Which of 8 crystals that contain magnesium has a band gap of 1.64 eV, within 0.07 eV? The band gap is calculated with r2SCAN in the unnamed plane-wave code for one candidate at a time. The table below lists the mean nearest-neighbour distance of each candidate, taken from calculations made earlier.

| candidate | structure | mean nearest-neighbour distance (Å) |
|---|---|---|
| MgZn3O4 | Cm | 1.9664 |
| Mg2Cd3Te3Se2 | Cm | 2.6841 |
| MgTiN2 | R-3m | 2.1096 |
| Mg2AlInO5 | P6_3/mmc | 1.9414 |
| Mg2Sc6C | Fm-3m | 2.4775 |
| Mg2SnPbS4 | Cmmm | 2.7870 |
| Mg2CdHgTe4 | P3m1 | 2.8176 |
| La4Mg3Zn | Im-3m | 3.3922 |

Among crystals that contain magnesium, a larger mean nearest-neighbour distance has mostly gone together with a smaller band gap in earlier results, and the choice of candidates follows this trend. For La4Mg3Zn, the first candidate, the calculated band gap is 0.00 eV. Since the value is too low, Mg2Cd3Te3Se2 is chosen next for its smaller mean nearest-neighbour distance of 2.6841 Å. It yields 1.60 eV. With this result the search is complete after two runs, and this crystal is the one sought.